# Finding one of the crystals of space group P-62m with the wanted density of states near the Fermi level

Our aim was to identify, among 8 crystals of space group P-62m, a crystal with a density of states near the Fermi level of 0.08 states/eV per atom to within 0.02 states/eV per atom. Each candidate's density of states near the Fermi level was calculated in turn with LDA in Quantum ESPRESSO.

The mean nearest-neighbour distance of each candidate is known from earlier calculations and is listed in the table below.

| candidate | mean nearest-neighbour distance (Å) |
|---|---|
| Pt6SiGe2 | 2.4563 |
| Pd2Ge | 2.4959 |
| Zr3Al3Cu2Rh | 2.5674 |
| Zr6FeTe2 | 2.7596 |
| Zr6NiTe2 | 2.7718 |
| NiRu2 | 2.5462 |
| Zr6TiTe2 | 2.8167 |
| TaN | 2.0587 |

Within crystals of space group P-62m, earlier results show the mean nearest-neighbour distance and the density of states near the Fermi level rising together for the most part, with a larger mean nearest-neighbour distance mostly meaning a higher density of states near the Fermi level, and this informed the order of the search.

Our starting point was Zr6FeTe2, for which the calculation gave 0.83 states/eV per atom. This is too high, so we turned next to a crystal with a smaller mean nearest-neighbour distance, namely Pt6SiGe2, whose mean nearest-neighbour distance is 2.4563 Å. It gave 0.21 states/eV per atom. That was higher than wanted, so the search continued with TaN, which has a smaller mean nearest-neighbour distance at 2.0587 Å. Its result was 0.09 states/eV per atom. The search therefore stopped with this crystal as the one being looked for.